### Screen of films with (110) faces by electron affinity

This section looks for a crystal among 14 films with (110) faces whose electron affinity is 3.445 eV, within 0.200 eV. Candidates are calculated one after another with MS2 in GPAW. The geometries come from an earlier relaxation with PBEsol.

For each candidate, the band gap is already known from earlier calculations:

| candidate | crystal structure | film | band gap (eV) |
|---|---|---|---|
| CsCl(110) | rock salt | 14.6 Å | 4.87 |
| GaN(110) | zinc blende | 6.4 Å | 1.83 |
| GaAs(110) | – | 8 Å, As at the surface | 1.16 |
| PbS(110) | rock salt | 12.5 Å | 1.14 |
| GaP(110) | zinc blende | 15.4 Å | 1.32 |
| KNaLi2Te2(110) | Pmma | 9.3 Å | 2.53 |
| GaCuSe2(110) | I-42d | 4.0 Å | 2.07 |
| Al2Ga5N7(110) | – | 11 Å, Al at the surface | 1.85 |
| AlIn2N3(110) | – | 11 Å, Al at the surface | 0.46 |
| Ga5In2N7(110) | – | 11 Å, In at the surface | 0.35 |
| GeS2(110) | I-42d | 9.8 Å | 2.36 |
| GaIn2N3(110) | – | 11 Å, Ga at the surface | 0.47 |
| ZnSe(110) | zinc blende | 17.9 Å | 1.99 |
| Cs2SiF6(110) | Fm-3m | 6.3 Å | 7.00 |

Earlier results for films with (110) faces show that those with a larger band gap mostly have a smaller electron affinity. This guides the choice of candidates.

Starting with GaIn2N3(110), the calculation gives 5.185 eV. Too high. The search turns to KNaLi2Te2(110), whose band gap of 2.53 eV is larger, and finds 1.880 eV. Drawing a straight line through the last two points, the target lies near a band gap of 1.55 eV. The closest candidate left is GaP(110), at 1.32 eV, with a result of 4.253 eV. The last two results, joined by a straight line, point to a band gap near 1.73 eV. Next is GaN(110), whose band gap of 1.83 eV is the closest remaining. The result is 4.102 eV. That is too high, so a crystal with a larger band gap comes next: GaCuSe2(110), with 2.07 eV. It gives 3.548 eV. That makes it the crystal sought, and the search stops after five runs.